## Finding a given band gap among crystals of 5 elements

We look for a band gap of 1.344 eV, within 0.100 eV, among 12 crystals of 5 elements. Each candidate gets its own HSE06 calculation in the unnamed code. We start from earlier calculations of the mean nearest-neighbour distance. The table gives it for every candidate.

```
candidate	structure	mean nearest-neighbour distance (Å)
AlGaCu2SeS3	P1	2.3007
CdCuAgSiS4	I-4	2.2688
Zn3Al3Sb2AsSe3	Cm	2.4864
Li2ZnSiSe2S2	C2	2.2707
ZnGa2CdCu2S6	P1	2.3046
CdCuAgSiTe4	I-4	2.6155
ScAlCu2SeS3	P1	2.3198
CdCu2SnSe3S	Cm	2.4170
Rb2KTa2NbO9	P3m1	2.0794
Ba2SrCaNb2O9	P-3m1	2.1425
Al3AgAsPTe2	I2_12_12_1	2.5149
CuAg2C3S3N3	Cm	1.5250
```

Among crystals of 5 elements, those with a larger mean nearest-neighbour distance mostly have a smaller band gap. We use this trend to choose the next candidate. For the first candidate, ScAlCu2SeS3, the band gap is 2.716 eV. Since the result is too high, the next choice is CdCuAgSiTe4, with a larger mean nearest-neighbour distance of 2.6155 Å. The calculation gives 1.157 eV. The last two results, joined by a straight line, suggest a mean nearest-neighbour distance of about 2.5800 Å. Next is Al3AgAsPTe2, whose mean nearest-neighbour distance of 2.5149 Å comes nearest. It gives 1.367 eV. This is within the tolerance. The search is complete.